The pressure at which the net spin moment per atom of Cr2HF (P-4m2) reaches 1.312 μB, within 0.020 μB, was determined from PBEsol calculations performed with Quantum ESPRESSO. The crystal structures had been relaxed beforehand with PBE. Runs can be performed only at the settings 0, 1.5, 3 and 6 GPa, and no intermediate values are accessible.

A value of 1.367 μB resulted from the initial run at 0 GPa.
The first run sat at the edge of the available settings and exceeded the target. The search therefore moved inward to 3 GPa, where the result was 1.021 μB.
As the results at 0 GPa and 3 GPa enclose the target, the next calculation was carried out at 1.5 GPa, which gave 1.316 μB.
Agreement within the tolerance was thereby reached after three runs, and the search was ended.
Exactly 1.312 μB would be reached at approximately 1.52 GPa, as estimated by interpolation between the runs.